Which biaxial strain in the (100) plane brings the density of SiGe2SnO8 (Imm2) to 6.048 g/cm³, within 0.020 g/cm³? Calculations with rigid-ion Morse, carried out in LAMMPS, settle this. The settings open to calculation are -1.5, 0, +1.5 and +3 %.

At 0 %, the calculation yields 5.949 g/cm³. At this stage the value is too low. Because stretching a crystal usually lowers its density, the search moves to -1.5 %. The result is 6.060 g/cm³. The tolerance is satisfied. The search therefore ends.